To find the biaxial strain in the (10-10) plane at which MgScGaO4 (R3m) attains a volume per atom of 11.97 Å³, within 0.03 Å³, we performed a series of PBE calculations with VASP. Since runs are possible only at 0, +1.5, +3 and +4.5 %, the answer is restricted to these values.

At 0 %, the initial run gives 11.60 Å³.

It is known that stretching a crystal usually gives it more volume. As the current result was too low, this pointed to +1.5 % as the next setting, and the run there gave 11.79 Å³.

The straight line defined by the last two results crosses the target at approximately +2.9 %, so the next run was made at +3 %, the nearest available setting. It yields 11.98 Å³.

This is close enough to the target of 11.97 Å³ to fall within the tolerance, which ended the search.